### Selection of crystals of space group Pm with a given band gap

Among 12 crystals of space group Pm, a crystal with a band gap within 0.060 eV of 0.440 eV is sought. Each candidate is calculated in turn with HSE06@PBE, using GPAW 26.7.0. Before these calculations, all structures had been relaxed with PBE+D3(BJ). Each candidate's mean atomic mass is known beforehand and is given here.

```
candidate      mean atomic mass (u)
Bi3SbTe4Se2                     142
In8Se5S3                         88
Ga8Te3Se3S2                      78
Al4Te2SeS                        59
Sb2As2Te3Se3                    101
ZrHfP2Cl2                        67
Sb8Te4SeS7                       89
Ga8Se5S3                         66
As2SeSBrCl                       63
Al3GaIn4Se5S3                    69
WMoSe4                           99
Al8Se5S3                         44
```

Among crystals of space group Pm, a higher mean atomic mass has mostly gone with a smaller band gap in earlier results, and the search uses this as a guide. The search begins with Al3GaIn4Se5S3. Its band gap is 1.729 eV. Above the target, the search moves to a higher mean atomic mass and takes Sb2As2Te3Se3 (101 u). This gives 0.409 eV. This result lies within the tolerance, so this crystal is the one looked for.